Selecting among crystals that contain carbon a crystal with a prescribed density

Among 13 crystals that contain carbon, one is sought whose density equals 7.19 g/cm³ within 0.20 g/cm³. The candidates are calculated one after the other with rVV10 in Quantum ESPRESSO 7.5.

The table below lists the mean atomic mass of each candidate, which is already known.

```json
[
  {"candidate": "H3C8N2O2 (P2_1)", "mean atomic mass (u)": 10.6},
  {"candidate": "SiC (P6_3mc)", "mean atomic mass (u)": 20.0},
  {"candidate": "GePbTeC (R3m)", "mean atomic mass (u)": 104.9},
  {"candidate": "CdCO3 (R-3c)", "mean atomic mass (u)": 34.5},
  {"candidate": "Ti3TaC4 (Pm-3m)", "mean atomic mass (u)": 46.6},
  {"candidate": "TiWC (P3m1)", "mean atomic mass (u)": 81.2},
  {"candidate": "CS2 (rutile)", "mean atomic mass (u)": 25.4},
  {"candidate": "SiC (zinc blende)", "mean atomic mass (u)": 20.0},
  {"candidate": "H3C4N (P-1)", "mean atomic mass (u)": 8.1},
  {"candidate": "H2C11OF4 (P-1)", "mean atomic mass (u)": 12.6},
  {"candidate": "Ge2C3 (R3m)", "mean atomic mass (u)": 36.3},
  {"candidate": "CaMgC2O6 (R-3)", "mean atomic mass (u)": 18.4},
  {"candidate": "SnPbTeC (R3m)", "mean atomic mass (u)": 116.4}
]
```

Earlier results for crystals that contain carbon show that those with a higher mean atomic mass mostly have a higher density. This guides the choice of candidates.

The first crystal calculated is TiWC, with a result of 10.55 g/cm³. The value is too high. Taking CdCO3 next, whose mean atomic mass is 34.5 u and thus lower, gives 4.83 g/cm³. The last two results suggest, by a linear estimate, a mean atomic mass of about 53.8 u. Ti3TaC4 is closest among those left, at 46.6 u. It yields 7.28 g/cm³. This crystal is therefore the one sought, and the search ends.